# In-plane stress of SiO2 (I-4) and the biaxial strain in the (110) plane required for a given value

This entry determines, by calculations with Tersoff in LAMMPS 22 Jul 2025, the biaxial strain in the (110) plane that brings the in-plane stress of SiO2 (I-4) to -0.7 GPa within 0.1 GPa. Results can be obtained at -1.5, -0.75, +0.75 and +1.5 % and at no other setting.

The search begins at +0.75 %, which gives 0.7 GPa. Given that more stretching needs more tensile stress, a value that is too high points towards -1.5 %. The run at that setting gives -1.4 GPa. Linear estimation from the last two runs suggests -0.75 %. Taking the nearest available setting, -0.75 %, one obtains -0.7 GPa. That result lies within the tolerance, and the search is complete.